## Finding a crystal with a target degree of spin polarisation near the Fermi level among crystals of two elements

We have 10 crystals of two elements and want one with a degree of spin polarisation near the Fermi level of 54 %, give or take 2 %. Each candidate gets its own TM calculation in VASP. The atomic positions and cell shapes are relaxed beforehand with PBEsol. We already know the mean atomic mass for all candidates. Here are the values.

| candidate | structure | mean atomic mass (u) |
|---|---|---|
| FeSi | P6/mmm | 42 |
| CoNi | P4/mmm | 59 |
| Mn3Ge | Cu3Au type | 59 |
| Co3Mo | P6_3/mmc | 68 |
| FeSn | P6/mmm | 87 |
| FeGe | P6/mmm | 64 |
| CrB2 | P6/mmm | 25 |
| Fe3Sn | P6_3/mmc | 72 |
| FePb | P6/mmm | 132 |
| Fe3Ni | C2/m | 57 |

In earlier results for crystals of two elements, candidates whose mean atomic mass is higher mostly have a degree of spin polarisation near the Fermi level that is lower. This guides which one the search tries.

1. The search starts with Co3Mo. Its degree of spin polarisation near the Fermi level is 11 %.
2. Since the value lies below the target, we choose FeSi for its lower mean atomic mass, 42 u. Its result is 54 %.

This crystal fits the target, and the search finishes after two runs.